Target: a band gap of 0.231 eV for Mn2CuBiSe4 (Cm), within 0.020 eV. Parameter: strain along [010] under uniaxial stress. Method: PBEsol in GPAW. Only the settings -2, -1, 0, +1 and +2 % can be run.

The first run, at 0 %, gives 0.326 eV. As the value is too high and one run gives no direction, a second calculation is performed at +2 %, with the result 0.342 eV. The result moved away from the target. A run on the opposite side, at −2 %, yields 0.193 eV. The linear estimate is −1.0 %. The next run is therefore at −1 %, and it gives 0.272 eV. The target of 0.231 eV falls between the results for −2 % and −1 %, which are neighbouring settings, but neither result is within the tolerance. No available setting meets the target. The nearest result is 0.193 eV, from −2 %. A straight line between the two results gives 0.231 eV at about −1.5 %.

A complete list of the runs, in order of execution, follows.

```
strain (%)  band gap (eV)
0                   0.326
2                   0.342
−2                  0.193
−1                  0.272
```